At which strain along [010] under uniaxial stress does Nb5MoN6 (Amm2) reach a volume per atom of 10.504 Å³, within 0.010 Å³? We settle this with PBE calculations done in Quantum ESPRESSO. The setup allows runs at -2, -1, 0, +1 and +2 % only, and nothing in between.

Our first calculation was done at 0 %. It gives 10.608 Å³. Our current value was too high. Physics helps here: stretching a crystal usually gives it more volume. That fixes the side of the next setting, -2 %, and the run there gave 10.499 Å³. The value is within the tolerance, and we stopped the search at this point, after two runs in total. If we interpolate between the runs, the setting for exactly 10.504 Å³ comes out near -1.91 %.